### Thickness of a film with (10-10) faces needed for a given mean nearest-neighbour distance in MgSc2N (P6_3/mmc)

The mean nearest-neighbour distance of MgSc2N (P6_3/mmc) is to be brought to 2.400 Å, within 0.003 Å, by varying the thickness of a film with (10-10) faces. Each run is an r2SCAN+rVV10 calculation in the unnamed code. The accessible settings are limited to 5.5, 8.3, 11.1 and 13.9 Å.

The search starts at 13.9 Å, which gives 2.414 Å. The value from the first run, taken at an end of the range, is too high. This leaves the settings on one side only, and 11.1 Å comes next, giving 2.399 Å. That is within the tolerance. The search stops here, after two runs.